Finding the biaxial strain in the (0001) plane that gives Ga3InSeS3 (P3m1) a target band gap

We look for the biaxial strain in the (0001) plane that brings the band gap of Ga3InSeS3 (P3m1) to 0.780 eV, with a tolerance of 0.030 eV. Each run uses PBE+D3(BJ) in VASP. You can run the calculation only at -0.8, 0, +0.8 and +1.6 %.

The first run, at -0.8 %, gives 1.304 eV. The first value is too high, and the setting behind it already lies at the edge of the range. The remaining candidates all lie on one side, and 0 % comes next. It yields 1.111 eV.

Drawing a straight line through the last two results puts the target near +1.37 %. The run at +1.6 %, the nearest setting, gives 0.785 eV. This lies within the tolerance, so the search stops.